This entry determines the share of Ag replaced by Au at which Ag (fcc) attains a transverse speed of sound of 1.45 km/s, within a tolerance of 0.03 km/s. The calculations use EAM and were run in LAMMPS. Calculations can be performed only at the following settings: 0, 25, 50, 75 and 100 %.

Starting at 50 %, one obtains 1.51 km/s.

The value exceeds the target. One run alone does not indicate the direction of change, so a further run follows at 25 %, giving 1.63 km/s.

Moving in the opposite direction, the next run is made at 75 %. It gives 1.37 km/s.

Between the adjacent settings 50 % and 75 % the result passes the target of 1.45 km/s, yet neither falls within the tolerance. Interpolating linearly gives about 61 % as the point where the target would be reached. Of the two, 50 % comes closest, at 1.51 km/s.